The minimum optical phonon frequency of crystals of three elements: a search for a given value

This search aimed to find, among 13 crystals of three elements, one whose minimum optical phonon frequency came within 6 cm⁻¹ of 151 cm⁻¹. Each candidate was calculated in turn with MACE-MPA-0 using MACE 0.3.16. Before the search, the bulk modulus of every candidate was available from earlier work, and these values were tabulated as follows.

```
candidate	structure	bulk modulus (GPa)
ZrHf3O8	C222	162.1
NbCrMo	P3m1	243.5
MgSnN2	P-6m2	125.2
GdLuIn2	Heusler	57.1
Ni2AuPb	Heusler	117.9
CsNbO3	P4mm	57.1
Ga6Sb5As	Cm	49.1
WMoN2	Pmm2	439.1
CoRuSi4	P4/mmm	165.7
Ti2InB	P6_3/mmc	125.9
YMnBi2	I4/mmm	56.9
ZrWSi2	Pmc2_1	154.8
AlPtW6	Pm-3	325.5
```

Earlier results for crystals of three elements showed that those with a higher bulk modulus mostly had a higher minimum optical phonon frequency, and this guided the choice of candidates.

The calculation for Ni2AuPb, the first candidate, gave 95 cm⁻¹. This was too low, so a crystal with a higher bulk modulus was tried next: CoRuSi4, with a bulk modulus of 165.7 GPa. It gave 157 cm⁻¹. This was the crystal that had been sought, and the search ended there.